The aim is to find the biaxial strain in the (0001) plane that brings the volume per atom of CdCu2SnO4 (P-3m1) to 14.71 Å³, within 0.03 Å³. We answer this with PBEsol in VASP 6.6.1. The available settings are limited to 0, +1.2, +2.4 and +3.6 %.

We start at 0 % and obtain 14.47 Å³.

So far the result is too low. From physics, stretching a crystal usually gives it more volume. This points to +1.2 %, and the run gives 14.69 Å³. This satisfies the tolerance, and the search concludes.